Finding a crystal with a given degree of spin polarisation near the Fermi level among crystals that contain iron

We look for a crystal with a degree of spin polarisation near the Fermi level of 54.9 %, within 2.0 %, among 11 crystals that contain iron. Each candidate is calculated separately with TM, using VASP 6.6.1. The following table lists the candidates together with their known mean atomic mass.

| candidate | structure | mean atomic mass (u) |
|---|---|---|
| Fe2RuSn | F-43m | 82.9 |
| AlFe3 | Fm-3m | 48.6 |
| FeCo | CsCl type | 57.4 |
| Fe2CoSn | F-43m | 72.3 |
| Fe2IrSn | F-43m | 105.7 |
| FePd3 | Cu3Au type | 93.8 |
| Ba2FePbO6 | Fm-3m | 63.4 |
| MnFe | R-3m | 55.4 |
| Fe2NiSn | F-43m | 72.3 |
| Fe2PtSn | F-43m | 106.4 |
| Fe2Si | P-3m1 | 46.6 |

In earlier results for crystals that contain iron, candidates with a higher mean atomic mass have mostly had a lower degree of spin polarisation near the Fermi level. This is used here to narrow the choice.

We begin with Fe2Si, for which the calculation gives 84.0 %. As the result exceeds the target, we turn to a crystal with a higher mean atomic mass, namely Fe2CoSn (72.3 u), which yields 27.6 %. A straight line through the last two results puts the target at a mean atomic mass of about 59.9 u. Of the candidates left, FeCo (57.4 u) comes nearest, and it gave 55.5 %. FeCo meets the target of 54.9 % with 55.5 %, after three runs.